For Ti3AlC2 (P6_3/mmc) we search for the strain along [0001] under uniaxial stress that gives a density of 4.28 g/cm³ within 0.01 g/cm³. Each run is a PBEsol calculation in GPAW 26.7.0. Calculations can be done at -1.5, 0, +1.5 and +3 %, and at no other setting.

Our first setting is 0 %. It gives 4.33 g/cm³. The value so far is too high. Since stretching a crystal usually lowers its density, the next setting to try is +3 %, which gives 4.24 g/cm³.

A linear estimate from the last two runs points to about +1.7 %. We run at the closest available setting, +1.5 %, and get 4.28 g/cm³. This is within the tolerance, and the search is complete after three runs.

For reference, here are all the runs from this entry, in the order they were done.

```
strain (%),density (g/cm³)
0,4.33
3,4.24
1.5,4.28
```